For VWMo2Te8 (Pm), we look for the biaxial strain in the (001) plane that brings the mean nearest-neighbour distance to 2.7098 Å, within 0.0006 Å. Each setting is calculated with PBE+D3(BJ), using VASP 6.6.1. The calculations are limited to -1.2, 0, +1.2 and +2.4 %, and no other settings are possible.

A first calculation at 0 % gives 2.7141 Å. The value so far is too high. Since stretching a crystal usually moves its atoms apart, the next setting should lie on the side that corrects this, so the next run uses -1.2 %. It gives 2.7095 Å. This is within the tolerance, so the search stops here. An interpolation of the runs gives about -1.12 % for exactly 2.7098 Å.